At which pressure does CaS (rock salt) reach a lattice parameter a of 5.5407 Å, within 0.0050 Å? Runs with LDA in CP2K answer this. The available settings are 0, 1, 2, 3 and 4 GPa, and no others can be run.

At 0 GPa the result is 5.5941 Å. Current result: too high. Because pressure usually shortens the lattice parameters, 1 GPa is the setting to try next. The run gives 5.5670 Å. The last two runs put the target at about 2.0 GPa on a straight line. The closest setting, 2 GPa, gives 5.5415 Å. That meets the target of 5.5407 Å within tolerance. Search closed after three runs.